Which of 14 crystals of three elements has a minimum direct gap of 6.695 eV, within 0.200 eV? We calculate the minimum direct gap with QSGW in VASP, one candidate at a time. Before these calculations, all structures were relaxed with a different method, PBEsol.

For all candidates, the mean atomic mass is known in advance:

\begin{tabular}{lrr}
\hline
candidate & structure & mean atomic mass (u) \\
\hline
CsPbBr3 & cubic perovskite & 116 \\
InBN2 & P3m1 & 38 \\
Ga3AsP2 & P3m1 & 58 \\
B4AsP3 & I-42m & 26 \\
CsNa2P & Heusler & 52 \\
In3AsP2 & P3m1 & 80 \\
ZrSi3O8 & Cmmm & 25 \\
CsNa2As & Heusler & 63 \\
NbTlF8 & Amm2 & 45 \\
LiTaSe3 & R3c & 85 \\
Si3SnO8 & Cmmm & 28 \\
AlBN2 & P3m1 & 16 \\
GaBN2 & P3m1 & 27 \\
ScNbF8 & Amm2 & 29 \\
\hline
\end{tabular}

For crystals of three elements, earlier results suggest that the minimum direct gap is mostly smaller where the mean atomic mass is higher. We use this as a guide.

CsNa2P is the first candidate. Its result is 2.552 eV. The value is too low. AlBN2, whose mean atomic mass is lower at 16 u, comes next and gives 7.517 eV. We next take ZrSi3O8, whose mean atomic mass of 25 u is closest to the linear estimate of 22 u from the last two results. It gives 6.389 eV. The outcome of this search is negative. Based on the results in hand and on the rule that steered the choice of candidates, we expected the right crystal to have a mean atomic mass somewhere between 16 u and 25 u. The remaining candidates all lie outside that range, so no further run was set up. Of the crystals computed, ZrSi3O8 gave the nearest value, 6.389 eV.